At which biaxial strain in the (010) plane does the density of Zn2Al3GaO8 (Cm) come to 4.751 g/cm³, within 0.010 g/cm³? This is answered with calculations using MACE-MPA-0 in MACE. At settings other than -4.5, -3, -1.5 and 0 %, no runs could be done.

Starting at −3 % gives a value of 4.816 g/cm³. Up to this point the value was too high. It is known that stretching a crystal usually lowers its density, so the search moved to −1.5 % and obtained 4.750 g/cm³. The difference from the target is within the tolerance, and the search was complete after two runs. An interpolation between the runs gives about −1.52 % as the setting for exactly 4.751 g/cm³.